Goal: find, among 11 crystals with the Heusler structure, one with a minimum optical phonon frequency of 163.93 cm⁻¹ (±7.00 cm⁻¹). Each candidate is calculated in turn with r2SCAN in VASP.

Known mean atomic mass of each candidate:

```
candidate  mean atomic mass (u)
MnAlRu2                   71.02
MgAlIr2                  108.93
TaAlFe2                   79.91
FeRu2Si                   71.52
CaCdPt2                  135.66
TiCo2Sn                   71.11
MnAlCo2                   49.95
NbPtRu2                  122.53
MgSc2Al                   35.30
Ca2AgSb                   77.45
CrCo2Ge                   60.62
```

The choice uses a trend from earlier results for crystals with the Heusler structure: where the mean atomic mass is higher, the minimum optical phonon frequency is mostly lower.

1. FeRu2Si goes first and gives a minimum optical phonon frequency of 232.83 cm⁻¹.
2. Since the value is too high, the next candidate is MgAlIr2, whose mean atomic mass is higher (108.93 u). Result: 156.46 cm⁻¹.
3. As the value fell short of the target, TaAlFe2, whose mean atomic mass is lower at 79.91 u, was calculated next and gave 222.83 cm⁻¹.

Result: nothing found. To reach 163.93 cm⁻¹, the crystal would need a mean atomic mass in the range 79.91 u to 108.93 u, judging by the runs so far and the search rule. None of the candidates not yet tried lies there. The closest was MgAlIr2, with 156.46 cm⁻¹.